Finding a crystal with a chosen work function among films that contain nitrogen

Goal: a work function of 4.2 eV, within 0.1 eV, among 12 films that contain nitrogen. Method: r2SCAN in VASP 6.6.1, applied to one candidate after another. Earlier calculations give the mean nearest-neighbour distance of each candidate. The table lists these values.

| candidate | crystal structure | film | mean nearest-neighbour distance (Å) |
|---|---|---|---|
| ZrV2N3(10-10) | P-3m1 | 5.2 Å | 1.9029 |
| ZrHf4N5(010) | Immm | 9.0 Å | 2.1803 |
| Nb2VCN2(001) | I4/mmm | 6.7 Å | 2.0956 |
| Hf2TiCN2(11-20) | P3m1 | 6.3 Å | 2.0738 |
| TiMo3N2(010) | Imm2 | 4.2 Å | 2.0806 |
| ZrTi2CN2(110) | I4mm | 8.7 Å | 2.0793 |
| Ta2NbCN2(010) | Amm2 | 9.2 Å | 2.0475 |
| ZrHf3Ti2N6(100) | C2/m | 9.4 Å | 2.1349 |
| ScTi2N3(010) | Immm | 4.3 Å | 2.0768 |
| P3N5(100) | Imm2 | 5.2 Å | 1.5634 |
| ZrNb2CN2(010) | Immm | 6.7 Å | 2.1668 |
| ZrTi2N3(001) | Immm | 18.4 Å | 2.1182 |

We know something from earlier results. In films that contain nitrogen, the work function is mostly smaller when the mean nearest-neighbour distance is larger. The search uses this. Starting with ZrNb2CN2(010), we obtain 2.8 eV. Below the target, so we move to a smaller mean nearest-neighbour distance. Ta2NbCN2(010) (2.0475 Å) yields 4.6 eV. Linear estimate from the last two results: mean nearest-neighbour distance about 2.0740 Å. Closest remaining candidate Hf2TiCN2(11-20) (2.0738 Å) gives 3.4 eV. The search ends here without a match. From the results so far and the rule that guided the search, the wanted crystal should have a mean nearest-neighbour distance between 2.0475 Å and 2.0738 Å. None of the untried candidates has a mean nearest-neighbour distance in that range. The closest result was that of Ta2NbCN2(010), at 4.6 eV.